For AgBr (zinc blende), the share of Ag replaced by Cu is varied until the Poisson's ratio comes to 0.425, within 0.001. The calculations use PBEsol in VASP. Calculations are limited to 0, 25, 50, 75 and 100 %.

Starting at 25 % gives 0.436. Too high. To find the direction, a second run follows at 75 %, giving 0.425. That meets the target of 0.425. Search complete.